We calculate the mean nearest-neighbour distance of AlB4Sb5 (Imm2) with PBE in VASP 6.6.1 at several values of the share of Sb replaced by As until it equals 2.329 Å within 0.010 Å. The available settings are 0, 40, 60, 80 and 100 %, and no others.

At 80 %: 2.143 Å.
Too low, so a probe at 60 % follows and gives 2.182 Å.
Right direction, not far enough, so 40 % is next: 2.205 Å.
Still short of the target, so the next run goes further, to 0 %, and gives 2.333 Å.
This meets the target: 0 % gives 2.333 Å, after four runs.